## Pressure as a handle on the Fermi velocity of VSe2 (CdI2 type)

For VSe2 (CdI2 type), we want the pressure that gives a Fermi velocity of 1.79 ×10⁵ m/s within 0.01 ×10⁵ m/s. Calculations with r2SCAN+D3(BJ) in VASP 6.6.1 settle this. Only the settings 0, 0.5, 1 and 1.5 GPa are available for runs.

The first run, at 0 GPa, gives 1.74 ×10⁵ m/s.
Starting from an extreme setting gave a value that is too low. That leaves settings on one side only, and the next run, with 1 GPa, gives 1.80 ×10⁵ m/s.
That is within the tolerance, which ends the search after two runs.
An interpolation between the runs puts the exact value of 1.79 ×10⁵ m/s at about 0.833 GPa.